Which of these 16 crystals that contain copper has a maximum instantaneous d-shell moment of 0.27 μB, within 0.05 μB? The maximum instantaneous d-shell moment is calculated with PBEsol+DMFT in w2dynamics 1.1.5 on the bands of Quantum ESPRESSO 7.5, one candidate at a time. All calculations start from structures that had already been relaxed with r2SCAN. DMFT describes the paramagnet at 600 K. Earlier calculations already give the maximum lasting d-shell moment for every candidate, as listed here.

| candidate | max. lasting moment of a d shell (μB) |
|---|---|
| ZnGa2In2CuO8 (Pm) | 0.93 |
| NiCuAu2Sn4 (C2/m) | 0.04 |
| NiCu3O4 (Fmmm) | 1.79 |
| TiCu7 (P-6m2) | 0.49 |
| LuCuO3 (cubic perovskite) | 0.09 |
| CoCuAgSn (Pmmm) | 0.46 |
| NiCu3 (P6_3/mmc) | 0.15 |
| Ba2CuO3 (Immm) | 0.04 |
| V7Cu (Im-3m) | 0.41 |
| Co2CuPtO4 (P2/m) | 0.22 |
| CuS (P6_3mc) | 0.03 |
| CoNi3Cu4 (R3m) | 1.01 |
| InNiCu2 (P4/mmm) | 0.08 |
| GaCu2AgSe4 (I-42m) | 0.01 |
| ZnCuSi2O6 (R3) | 0.93 |
| Zn2Ni5Cu (I4/mmm) | 0.28 |

The choice here is guided by earlier results for crystals that contain copper, where a larger maximum lasting d-shell moment has mostly come with a larger maximum instantaneous d-shell moment.

Starting with Co2CuPtO4, the calculation gives 1.11 μB.

Since the result is above the target, a crystal with a smaller maximum lasting d-shell moment comes next. GaCu2AgSe4, at 0.01 μB, gives 0.27 μB.

So this is the crystal in question, and the search stops after two runs.